For Nb3Ru2N5 (R-3m), the pressure is varied until the mean nearest-neighbour distance reaches 2.1504 Å within 0.0010 Å. All runs use PBE in the unnamed code. Only the settings 0, 3, 6, 9 and 12 GPa are supported for runs.

The search starts at 9 GPa, where the result is 2.1389 Å. It is known that pressure usually brings the atoms closer together. As the value so far is too low, 3 GPa is the appropriate next setting. It yields 2.1500 Å. With this result inside the tolerance, the workflow finishes after two runs.